Which of 9 crystals of space group R-3 has a band gap of 3.93 eV, within 0.20 eV? We calculate the band gap with revPBE in SIESTA 5.4.2, one candidate at a time. The mean atomic mass is known for all candidates. The table collects it.

| candidate | mean atomic mass (u) |
|---|---|
| La2CuSnO6 | 55.6 |
| CaLa2CrO6 | 46.6 |
| LiBiO3 | 52.8 |
| LiNbO3 | 29.6 |
| CuSnF6 | 37.0 |
| CaSnF6 | 34.1 |
| La2BeSnO6 | 50.2 |
| CdSnF6 | 43.1 |
| La2HgSnO6 | 69.3 |

Earlier results on crystals of space group R-3 point to a trend: where the mean atomic mass is higher, the band gap is mostly smaller. This trend guides the choice.

We start with La2HgSnO6, whose band gap comes out at 1.56 eV.

That is too low, so we turn to a crystal with a lower mean atomic mass: La2CuSnO6, with 55.6 u. It gives 0.00 eV.

Contrary to the rule of thumb, La2CuSnO6 takes us further from the target. Clearly, the mean atomic mass is not all that counts. Since the value lies below the target, we move to a lower mean atomic mass and take LiNbO3, at 29.6 u. It yields 3.87 eV.

That value matches the target, 3.93 eV, and the search ends after three runs.